Which of 15 crystals that contain bismuth has a maximum zone-centre phonon frequency without LO shift of 526.9 cm⁻¹, within 30.0 cm⁻¹? We calculate the maximum zone-centre phonon frequency without LO shift for one candidate at a time with r2SCAN in the unnamed code.

The following table gives the mean atomic mass of the candidates, known before the search.

```
candidate    structure  mean atomic mass (u)
ZnBiAsSe           R3m                   107
SnBi             I-4m2                   164
BaLiBiTeO6       F-43m                    58
AlInBiAs            Pm                   106
Y2BiO2          I4/mmm                    84
AlGa3Bi2As2       Cmm2                   100
BaSrBiCl        P4/mmm                   117
Bi2SeO2         I4/mmm                   106
NaTi2BiO6         P4mm                    42
Ba2TaBiO6         Pmm2                    76
Pb2Bi           P6/mmm                   208
V2MnCoBi2          R3m                   106
BiFeO3             R3c                    63
La2BiClF2         P4mm                    93
In5Bi2P3         I-4m2                   108
```

Earlier results for crystals that contain bismuth show that those with a higher mean atomic mass mostly have a lower maximum zone-centre phonon frequency without LO shift. This guides the choice of the next candidate.

The first candidate is ZnBiAsSe, with a maximum zone-centre phonon frequency without LO shift of 230.2 cm⁻¹. Too low, so we turn to BaLiBiTeO6, whose mean atomic mass of 58 u is lower. It gives 736.1 cm⁻¹. The last two results suggest, by a linear estimate, a mean atomic mass of about 78 u, so the next candidate is Ba2TaBiO6 (76 u). Its result is 786.0 cm⁻¹. For Ba2TaBiO6, the rule of thumb fails: the result moves away from the target. The mean atomic mass is therefore only a rough guide, and we keep searching. Since the value is too high, the next choice is AlInBiAs, with a higher mean atomic mass of 106 u. The calculation returns 320.8 cm⁻¹. A straight line through the last two results puts the target at a mean atomic mass of about 93 u. Of the remaining candidates, La2BiClF2 comes nearest (93 u) and gives 276.8 cm⁻¹. Contrary to the rule of thumb, La2BiClF2 lands further from the target, which shows that the mean atomic mass is not the only factor. We continue. To bring the result up toward the target, we choose a lower mean atomic mass: Y2BiO2 with 84 u, giving 537.3 cm⁻¹. That identifies the crystal in question, which ends the search after six runs.